## Finding the biaxial strain in the (100) plane that gives Ge2BiSbTeSe4 (Cm) a target density

I look for the biaxial strain in the (100) plane at which the density of Ge2BiSbTeSe4 (Cm) comes to 5.897 g/cm³, within 0.020 g/cm³, using PBE in GPAW 26.7.0. My calculations cover -3.6, -2.4, -1.2 and 0 % and nothing else.

My first run is at 0 % and yields 5.759 g/cm³. The value so far is too low. Since stretching a crystal usually lowers its density, I moved to -2.4 %, which gave 5.934 g/cm³. The results at -2.4 % and 0 % bracket the target. At -1.2 %, between the two, I get 5.855 g/cm³. No setting meets the tolerance. The target of 5.897 g/cm³ lies between the results for -2.4 % and -1.2 %, which are neighbours, but neither is close enough. The closest is -2.4 % with 5.934 g/cm³, and a straight line between the two results reaches the target at about -1.8 %.